We look for the pressure at which Ni2AuIr (Pmmm) has a lattice parameter a of 2.722 Å, within 0.001 Å, using PBE in VASP. The set of possible settings is limited to 0, 1.5, 3 and 4.5 GPa.

The first run, at 0 GPa, gives 2.734 Å. Our value is too high. It is known that pressure usually shortens the lattice parameters. Following that, we try 3 GPa and obtain 2.725 Å.

A straight line through the two latest results hits the target at about 4.0 GPa. The closest setting is 4.5 GPa, with a result of 2.722 Å. That is close enough to the target of 2.722 Å, and the search stops.